Finding the strain along [111] under uniaxial stress that gives BaZrO3 (cubic perovskite) a chosen volume per atom

The question here is at which strain along [111] under uniaxial stress the volume per atom of BaZrO3 (cubic perovskite) reaches 14.51 Å³, to within 0.01 Å³. We answer it with LDA calculations in VASP. Any answer must be taken from the settings that can actually be run, which are 0, +0.8, +1.6 and +2.4 %.

At 0 %, the first value obtained is 14.41 Å³. So far the result is too low, and we know that stretching a crystal usually gives it more volume. That points to +0.8 % as the next setting. It gives 14.46 Å³.

From a straight line through the last two runs, the target should lie near +1.60 %. A run at +1.6 %, the nearest setting on offer, gives 14.51 Å³. The run at +1.6 % gives 14.51 Å³, which meets the target, so the search ends here after three runs.